## The surface energy of films that contain indium: looking for a match

We search 14 films that contain indium for a surface energy of 0.41 J/m², allowing 0.05 J/m² either way. One candidate at a time, the surface energy is calculated with PET-MAD-S 1.6 in UPET.

Earlier calculations provide the mean nearest-neighbour distance of every candidate, as listed here.

| candidate | crystal structure | film | mean nearest-neighbour distance (Å) |
|---|---|---|---|
| InAuPdPt(110) | Pmm2 | 4.8 Å | 2.77 |
| InCuTe2(11-20) | P3m1 | 4.4 Å | 2.59 |
| Ga2InSb3(010) | Imm2 | 6.7 Å | 2.67 |
| Ga2InN3(10-10) | P-3m1 | 8.0 Å | 1.95 |
| Y2Sc2InN5(010) | Immm | 9.3 Å | 2.25 |
| AlInTeC(11-20) | R3m | 3.9 Å | 2.11 |
| Cs2ScInF6(110) | Fm-3m | 13.4 Å | 2.25 |
| TaInS2(11-20) | P-6m2 | 8.3 Å | 2.51 |
| InPb4Te5(100) | I4/mmm | 4.5 Å | 3.01 |
| GaInN2(010) | Cm | 6.7 Å | 1.94 |
| In2CS(11-20) | P3m1 | 3.8 Å | 2.19 |
| In8CuAu(010) | C222 | 17.9 Å | 2.75 |
| In2PN(11-20) | P3m1 | 5.8 Å | 2.21 |
| InGaZnO4(11-20) | R3m | 5.0 Å | 1.93 |

Among films that contain indium, a larger mean nearest-neighbour distance usually goes with a lower surface energy, according to earlier results. This helps us decide which candidate to try next.

The search opens with InGaZnO4(11-20), whose calculated surface energy is 1.37 J/m². The value lies above the target, so we turn to InCuTe2(11-20), whose mean nearest-neighbour distance of 2.59 Å is larger. It comes out at 0.27 J/m². A linear estimate from the last two results suggests a mean nearest-neighbour distance of roughly 2.51 Å. TaInS2(11-20), with 2.51 Å, is the nearest candidate left, and its result is 1.11 J/m². After three runs, we have to stop here. The results and the search rule point to a mean nearest-neighbour distance somewhere from 2.51 Å to 2.59 Å, and no candidate we have not yet tried lies in that window. The nearest we came was InCuTe2(11-20)'s value of 0.27 J/m².